# Search over biaxial strain in the (001) plane for a target density of states near the Fermi level in ZrHfTiRuN4 (P2/m)

For ZrHfTiRuN4 (P2/m), the biaxial strain in the (001) plane was sought at which the density of states near the Fermi level equalled 0.736 states/eV per atom to within 0.006 states/eV per atom. All runs used r2SCAN in VASP. Runs were restricted to 0, +1.5, +3 and +4.5 %.

The starting point was 0 %. The result was 0.644 states/eV per atom. Since the first run was already at the limit of the range and gave too low a value, the remaining settings all lay in one direction. +1.5 % was selected next. Result: 0.700 states/eV per atom. A straight-line estimate through the last two results gave roughly +2.5 %. Rounded to the nearest available setting, +3 %, this yielded 0.736 states/eV per atom. This satisfied the target value, 0.736 states/eV per atom, within the tolerance. The search was stopped after three runs.